## Search among crystals that contain tungsten for a target band gap

Among 10 crystals that contain tungsten, a crystal with a band gap of 4.9 eV, to within 0.1 eV, was sought. Candidates were calculated one after another with HSE06@PBE, using GPAW 26.7.0. The calculations used structures that had previously been relaxed with rVV10.

The table below gives the known mean atomic mass of each candidate.

\begin{tabular}{lr}
\hline
candidate & mean atomic mass (u) \\
\hline
WMoS4 (P-3m1) & 68.01 \\
WMoS4 (P-6m2) & 68.01 \\
WMo3Te6Se2 (P3m1) & 116.27 \\
ZnWO4 (C2/c) & 52.20 \\
W2TeS3 (P3m1) & 98.58 \\
WO2 (R3m) & 71.95 \\
WTe2 (R3m) & 146.35 \\
WMoTe4 (P-6m2) & 131.70 \\
WMo3Se8 (P-6m2) & 91.95 \\
WMo3Te8 (Pmm2) & 124.37 \\
\hline
\end{tabular}

In earlier results for crystals that contain tungsten, crystals whose mean atomic mass was higher mostly had a smaller band gap. Candidates were chosen with this in mind.

The first calculation, for W2TeS3, yielded 0.9 eV.

As the value fell short of the target, the next candidate was ZnWO4, whose mean atomic mass was lower at 52.20 u. The result was 4.9 eV.

The value agreed with the target of 4.9 eV, so this crystal was taken as the one sought.